At what share of Zn replaced by Hg does the volume per atom of ZnTe (P6_422) come to 29.726 Å³? A result within 0.300 Å³ is accepted, and each run is made with PBEsol in the unnamed plane-wave code. Calculations can be carried out at the following settings only: 0, 33.3, 66.7, 83.3 and 100 %.

First, the calculation is carried out at 66.7 %. The result is 28.652 Å³. A value below the target is obtained, and a second point is needed to see the trend. At 83.3 %, the result is 29.579 Å³. This is within the tolerance, and the search is ended.